This memo describes a search for the biaxial strain in the (0001) plane at which Rh2O3 (R-3c) has an effective hole mass of 2.02 mₑ, within 0.02 mₑ. Each run is a calculation with PBE in the unnamed plane-wave code. Calculations can be run only at the following settings: -0.8, 0, +0.8 and +1.6 %.

A first run at 0 % gives 2.23 mₑ. This is too high, and one run alone does not show which way to go, so a second run is made at +1.6 %. It gives 2.03 mₑ. With 2.03 mₑ at +1.6 %, the target of 2.02 mₑ is met after two runs.